### Screening crystals that contain hafnium for a target effective hole mass

The task is to find which of 15 crystals that contain hafnium has an effective hole mass of 1.904 mₑ, within 0.050 mₑ. We shall calculate the effective hole mass with r2SCAN in VASP, taking one candidate after another. Note for beginners: the structures were not relaxed with the same method. That step was done beforehand with PBEsol. Earlier calculations give the minimum direct gap for every candidate, as shown here.

```
candidate	minimum direct gap (eV)
HfGeO4 (Pmn2_1)	2.738
Sr3ZrHfO7 (I4mm)	4.066
Cs2MgHfBr6 (P-3m1)	0.653
SrHfTiPbO6 (Pmm2)	3.366
Ba2ZrHfO6 (Fm-3m)	3.896
Zr2HfTiO8 (R-3m)	2.442
CaZrHfPbO6 (I-4)	3.873
ZrHfSi2S8 (I-4m2)	2.195
HfO2 (rutile)	4.546
ZrHf2TiSe8 (I-4)	0.480
BaSrHf2O6 (Cmmm)	4.412
Sr2HfPbO6 (P4/m)	2.246
ZrHf2SiO8 (I-4m2)	4.901
HfSi2SnO8 (Pm)	3.027
BaHfAl2O6 (R32)	3.789
```

Earlier results for crystals that contain hafnium show that those with a larger minimum direct gap mostly have a larger effective hole mass. We use this to guide our choice. We start with ZrHfSi2S8, whose effective hole mass comes out as 0.983 mₑ. Too low. Following the rule of thumb, we move to a larger minimum direct gap and try BaSrHf2O6 (4.412 eV), which gives 1.227 mₑ. Since the value is too low, we look for a larger minimum direct gap. ZrHf2SiO8 has 4.901 eV, and its result is 2.820 mₑ. A straight line through the last two results puts the target at a minimum direct gap of about 4.620 eV. Of the crystals left, HfO2 comes nearest, with 4.546 eV, and it gives 1.931 mₑ. The result is near enough to 1.904 mₑ, and this crystal is the one we wanted.